Calculations with PBEsol in VASP 6.6.1 are used to find the biaxial strain in the (001) plane that brings the volume per atom of HfSO (P2_13) to 14.970 Å³, within 0.020 Å³. Calculations are available only at the following settings: -0.75, 0, +0.75 and +1.5 %.

A first run is made at 0 %. It gives 14.866 Å³. The value so far is too low. Since stretching a crystal usually gives it more volume, the next run uses +1.5 %, which gives 15.095 Å³.

A straight line through the last two runs reaches the target at about +0.68 %. The nearest available setting, +0.75 %, gives 14.980 Å³. The result meets the target of 14.970 Å³ within the tolerance, so no further run is needed. The search took three runs.